This search looked for the thickness of a film with (100) faces at which KC (Immm) had a band gap of 3.57 eV, within 0.01 eV. All runs used HSE03 in VASP. The geometries came from an earlier relaxation with PBEsol. Calculations were possible only at 4.7, 7, 9.3 and 11.7 Å, so the search was restricted to these settings.

A first run was made at 4.7 Å. It gave 3.44 eV. The first result, obtained at the end of the available range, was too low. Only one direction was left to search, and 9.3 Å was tried next. It gave 3.57 eV. That result was close enough to 3.57 eV, so the search stopped after two runs.